How to find the biaxial strain in the (110) plane that gives HfWO4 (P4/mmm) a wanted density of states near the Fermi level

Here we search for the biaxial strain in the (110) plane that gives HfWO4 (P4/mmm) a density of states near the Fermi level of 0.818 states/eV per atom, with a tolerance of 0.010 states/eV per atom, by running RPBE calculations in VASP. Runs are available at 0, +1, +2 and +3 % and at no other settings.

The first run, at 0 %, gives 0.791 states/eV per atom. The value from the first run, made at the end of the range, is too low. The remaining settings all lie on one side, so +2 % comes next. It yields 0.900 states/eV per atom. One result at 0 % is on one side of the target and one at +2 % on the other, so we try +1 % in between and get 0.848 states/eV per atom. This search does not succeed. The neighbouring settings 0 % and +1 % give results on either side of the target of 0.818 states/eV per atom, but both are outside the tolerance. The closer result belongs to 0 %, at 0.791 states/eV per atom. Joining the two results with a straight line, we would expect the target at about +0.5 %.